# Matching a required transverse speed of sound within crystals of space group Cm

Among 9 crystals of space group Cm, a crystal with a transverse speed of sound of 4.02 km/s (tolerance 0.09 km/s) is sought. Candidates are calculated one after the other with PET-MAD-S 1.6+D3(BJ) using UPET.

The mean atomic mass of each candidate is already known and is listed below.

| candidate | mean atomic mass (u) |
|---|---|
| Al2B3As5 | 46.10 |
| Al2Ga2InAs5 | 68.28 |
| Al4GaAs5 | 55.23 |
| Al2Ga2InN5 | 37.83 |
| Al2GaB3P6 | 28.50 |
| GaIn4Sb4P | 104.70 |
| Al2Ga2InP5 | 46.31 |
| Hf2TiSi3C6 | 46.76 |
| Al2Ga2InSb5 | 91.70 |

Among crystals of space group Cm, those with a higher mean atomic mass have mostly been found to have a lower transverse speed of sound. The choice is guided accordingly. A first calculation is made for Al2Ga2InP5, giving 3.50 km/s. As the value lies below the target, Al2GaB3P6 is selected, having a lower mean atomic mass of 28.50 u. It gives 5.06 km/s. A straight line through the last two results puts the target at a mean atomic mass of about 40.37 u. Of the candidates left, Al2Ga2InN5 comes nearest, at 37.83 u. It gives 4.41 km/s. By a straight line through the last two points, the target lies near a mean atomic mass of 43.43 u. Al2B3As5, with 46.10 u, comes closest and gives 4.02 km/s. The search is ended here, since this crystal is the one sought. It was found after four runs.